A target ionisation energy among films with (010) faces that contain arsenic

We search 13 films with (010) faces that contain arsenic for one with an ionisation energy of 5.024 eV, within 0.030 eV. One candidate at a time is calculated with PBEsol in the unnamed plane-wave code.

From earlier calculations, the mean nearest-neighbour distance of every candidate is already known:

```json
[
  {"candidate": "AlAsN2O(010)", "crystal structure": "Cc", "film": "5.8 Å", "mean nearest-neighbour distance (Å)": 1.72},
  {"candidate": "Ga4SbAsP2(010)", "crystal structure": "Cm", "film": "4.0 Å", "mean nearest-neighbour distance (Å)": 2.35},
  {"candidate": "In5AsP3N(010)", "crystal structure": "Imm2", "film": "6.1 Å", "mean nearest-neighbour distance (Å)": 2.43},
  {"candidate": "AlGa3As2P2(010)", "crystal structure": "Cm", "film": "7.9 Å", "mean nearest-neighbour distance (Å)": 2.36},
  {"candidate": "AlGaIn2As3P(010)", "crystal structure": "Cm", "film": "8.2 Å", "mean nearest-neighbour distance (Å)": 2.44},
  {"candidate": "Sc5Al5In10As4N16(010)", "crystal structure": "–", "film": "8 Å, As at the surface", "mean nearest-neighbour distance (Å)": 2.03},
  {"candidate": "GaIn3As4(010)", "crystal structure": "Cm", "film": "10.6 Å", "mean nearest-neighbour distance (Å)": 2.54},
  {"candidate": "AlGa4As4P(010)", "crystal structure": "Cm", "film": "4.0 Å", "mean nearest-neighbour distance (Å)": 2.36},
  {"candidate": "GaIn2AsP2(010)", "crystal structure": "Cc", "film": "12.3 Å", "mean nearest-neighbour distance (Å)": 2.43},
  {"candidate": "Al4GaAs5(010)", "crystal structure": "Cm", "film": "8.0 Å", "mean nearest-neighbour distance (Å)": 2.43},
  {"candidate": "RuAs2(010)", "crystal structure": "Pnnm", "film": "12.3 Å", "mean nearest-neighbour distance (Å)": 2.40},
  {"candidate": "Ga3In3Sb2As4(010)", "crystal structure": "Cm", "film": "12.8 Å", "mean nearest-neighbour distance (Å)": 2.54},
  {"candidate": "AlGaIn3As5(010)", "crystal structure": "Cm", "film": "6.3 Å", "mean nearest-neighbour distance (Å)": 2.51}
]
```

Earlier results for films with (010) faces that contain arsenic show that those with a larger mean nearest-neighbour distance mostly have a lower ionisation energy. This rule guides the choice of the next candidate.

First, Ga4SbAsP2(010) is calculated. The result is an ionisation energy of 5.258 eV. To lower the result, we choose a larger mean nearest-neighbour distance. The candidate AlGaIn3As5(010) (2.51 Å) gives 5.038 eV. The result lies within the tolerance around the target, which makes this crystal the answer to the search.